### Selecting from crystals of space group P-3m1 by minimum direct gap

Question: which of 11 crystals of space group P-3m1 has a minimum direct gap of 1.871 eV, within 0.070 eV? The minimum direct gap is calculated for one candidate at a time with GLLB-SC in GPAW 26.7.0. The structures used here were first relaxed with PBE+D3(BJ). Each candidate's mean atomic mass is already available:

```
candidate	mean atomic mass (u)
ZrSn4S10	59
HfSn2S6	68
MoTeS	85
PtSn2S6	69
PbBi4Te7	161
HfSnO4	60
Zr3HfSe8	90
Pd3P2S8	49
Sn2Se3S	84
ZrHf3S8	74
Hf3TiS8	70
```

For crystals of space group P-3m1, mean atomic mass and minimum direct gap have mostly moved in opposite directions in earlier results: a higher mean atomic mass, a smaller minimum direct gap. Candidates are picked accordingly. For HfSnO4, calculated first, the result is 4.508 eV. Since the value is above the target, PbBi4Te7 follows, with its higher mean atomic mass of 161 u. It gives 0.704 eV. A lower mean atomic mass should raise the result. Candidate Zr3HfSe8 (90 u) gives 0.813 eV. Being below the target, this result points to a crystal with a lower mean atomic mass. HfSn2S6, whose mean atomic mass is 68 u, gives 2.567 eV. A linear estimate through the last two points gives a mean atomic mass of about 77 u. Candidate ZrHf3S8 (74 u) is nearest and gives 1.847 eV. The target was 1.871 eV, and this crystal meets it. Search stopped after five runs.